The aim was to find the biaxial strain in the (0001) plane at which the strain normal to the plane of Mo2TeSe3 (P3m1) reached -0.69 %, within 0.07 %. Each run was a PBE+D3(BJ) calculation in GPAW 26.7.0. Runs were possible only at -1.6, -0.8, +0.8 and +1.6 %.

The first calculation was done at +0.8 % and gave -0.33 %.

The value so far was too high. Since a crystal that is stretched in a plane usually gets thinner across it, the next run used +1.6 %, which gave -0.66 %. Since this lay within the tolerance, the search was complete.